The aim is to establish, by PBE calculations in Quantum ESPRESSO 7.5, the thickness of a film with (110) faces at which the band gap of CdTe (zinc blende) equals 1.92 eV to within 0.03 eV. The settings that can be calculated are 4.7, 7, 9.4 and 11.7 Å. Values in between cannot be run.

We began at 11.7 Å, which gives 1.25 eV.

Starting from an extreme setting produced a value that is too low, so every remaining candidate lies on the opposite side. Running 9.4 Å next yields 1.39 eV.

Moving the right way, but not far enough: the search continued to 7 Å, giving 1.47 eV.

The step helped but did not go far enough. The next run, at 4.7 Å, gives 1.94 eV.

This is within tolerance of the target, so the search ends after four runs.